**Biaxial strain in the (001) plane and the basal-plane product of resistivity and mean free path of LaH2 (fluorite)**

At which biaxial strain in the (001) plane does the basal-plane product of resistivity and mean free path of LaH2 (fluorite) reach 16.6 ×10⁻¹⁶ Ω m², within 0.1 ×10⁻¹⁶ Ω m²? Calculations with PBEsol in VASP answer this. Only the settings -1, -0.5, +0.5 and +1 % are available for runs.

We start at +0.5 %. The result is 17.0 ×10⁻¹⁶ Ω m².

The result exceeds the target. We need a second point to find the direction. At -0.5 % we get 16.6 ×10⁻¹⁶ Ω m². This meets the target of 16.6 ×10⁻¹⁶ Ω m² within the tolerance. The search ends after two runs.